Among 10 crystals of space group P-6, which one has a minimum direct gap of 1.1 eV, within 0.1 eV? We calculate the minimum direct gap one candidate at a time with PBE in VASP 6.6.1. The earlier calculations give us the formation energy of every candidate, as the table shows:

| candidate | formation energy (eV/atom) |
|---|---|
| Ba2ZnS3 | −1.364 |
| Sc3V3N8 | −1.044 |
| Ti3Si3N8 | −1.133 |
| Ba2MgS3 | −1.527 |
| CaHgSnSe3 | −0.590 |
| Ge3Sn3N8 | 0.185 |
| Hf3Ge3N8 | −0.708 |
| SrHgPbSe3 | −0.535 |
| LaYBr3Cl3 | −2.176 |
| CaHgGeSe3 | −0.580 |

Among earlier results for crystals of space group P-6, those with a higher formation energy mostly have a smaller minimum direct gap, so that is what guides the choice here.

First up is Ba2MgS3, which gives 1.6 eV.

The value lies above the target. A crystal with a higher formation energy should help, so Sc3V3N8 (−1.044 eV/atom) is next, giving 1.1 eV.

So this is the crystal we were looking for.